Screening crystals that contain cobalt by formation energy

The task is to find which of 11 crystals that contain cobalt has a formation energy of −0.403 eV/atom, within 0.020 eV/atom. The formation energy is calculated for one candidate at a time, with PBE in Quantum ESPRESSO 7.5. The mean nearest-neighbour distance of every candidate is known from earlier calculations. It is listed below.

| candidate | structure | mean nearest-neighbour distance (Å) |
|---|---|---|
| CoCu6Pt | P-6m2 | 2.57 |
| Fe6Co | C2/m | 2.46 |
| TiCoSi | P-62m | 2.41 |
| CoNi2Pd | P-6m2 | 2.49 |
| TiNb2Co8Mo | P-4m2 | 2.48 |
| Al3CoN | R3m | 1.90 |
| FeCoPt | I4mm | 2.52 |
| CoNi3Si8 | Cmmm | 2.32 |
| Co2NiIr | R-3m | 2.52 |
| MnFe2Co | Pmmm | 2.45 |
| CoNiMo2 | Pmmm | 2.62 |

Among crystals that contain cobalt, a larger mean nearest-neighbour distance mostly goes with a higher formation energy. Earlier results show this. The choice of candidate follows from it. CoCu6Pt is calculated first. Its formation energy is 0.052 eV/atom. The result is too high. Next comes CoNi3Si8, with a smaller mean nearest-neighbour distance of 2.32 Å. Its value is −0.392 eV/atom. This is the crystal sought. The search is complete.